Here is the question. Which of these 15 crystals of three elements has a maximum zone-centre phonon frequency without LO shift of 342.6 cm⁻¹, within 20.0 cm⁻¹? We calculate the maximum zone-centre phonon frequency without LO shift one candidate at a time, with PET-OMat-S in UPET 0.3.1. We do know the mean atomic mass of every candidate. The table lists it:

| candidate | structure | mean atomic mass (u) |
|---|---|---|
| In2AsP | I-42d | 83.88 |
| Ti2AlPt | I4/mmm | 79.45 |
| CrMoN2 | P-3m1 | 43.99 |
| MgAgSb | half-Heusler | 84.64 |
| Al3CuRu2 | Cmmm | 57.77 |
| BaZn2Ga2 | P4/nmm | 81.51 |
| Co2RuSi6 | Immm | 43.05 |
| MnFe2Co | P4/mmm | 56.39 |
| SrVSb2 | I4/mmm | 95.52 |
| In2Ni2Pd | P3m1 | 90.69 |
| Ta3SiGe4 | P-43m | 107.68 |
| TaNb5P6 | Amm2 | 69.28 |
| Si3Sn2C3 | R3m | 44.71 |
| HfTi5Ge4 | P4/m | 70.83 |
| CuAuSn2 | Pmma | 124.48 |

Among crystals of three elements, earlier results link the two properties. A higher mean atomic mass mostly comes with a lower maximum zone-centre phonon frequency without LO shift. That guides the next choice.

The search begins with Al3CuRu2. Its maximum zone-centre phonon frequency without LO shift is 380.5 cm⁻¹. Too high. We move to TaNb5P6, whose mean atomic mass is higher at 69.28 u. That gives 402.4 cm⁻¹. The result for TaNb5P6 moved away from the target. That goes against the rule of thumb. So the mean atomic mass is not all that matters. Since the result is too high, Ti2AlPt is chosen next for its higher mean atomic mass of 79.45 u, and it gives 333.5 cm⁻¹. That is close enough to the target. This crystal is the one, and it took three runs to find.